For BaSnO3 (cubic perovskite), I determine with PBEsol calculations in VASP 6.6.1 the pressure at which the shear modulus comes to 111.67 GPa within 2.00 GPa. The settings available to me were 0, 5, 10 and 20 GPa, and I have no results in between.

I begin at 0 GPa, where I find 96.32 GPa.

I began at an extreme of the setting range and obtained a value below the target. That left settings on one side only, and I continued with 5 GPa, which yielded 104.92 GPa.

A straight line through the last two runs reaches the target at about 8.9 GPa. The nearest available setting is 10 GPa, which gives 112.87 GPa.

This is close enough to 111.67 GPa to meet the tolerance, and I stopped there.

All calculations described above appear in the following table, in the order they were made.

\begin{tabular}{lr}
\hline
pressure (GPa) & shear modulus (GPa) \\
\hline
0 & 96.32 \\
5 & 104.92 \\
10 & 112.87 \\
\hline
\end{tabular}